**Setting the band gap of Li2TaNbS6 (R3) by biaxial strain in the (0001) plane**

We want the biaxial strain in the (0001) plane at which Li2TaNbS6 (R3) has a band gap of 0.79 eV, give or take 0.01 eV. I used PBE in the unnamed code to find it. The runs are limited to -2, -1, 0, +1 and +2 %.

At 0 %, the first result is 0.86 eV. That lies above the target. A second run at -1 % was needed to find the direction. It gives 0.82 eV.

Drawing a straight line through the last two points puts the target near -1.7 %. The nearest setting I can use is -2 %. It gives 0.79 eV. That is within the tolerance, so the search stops here.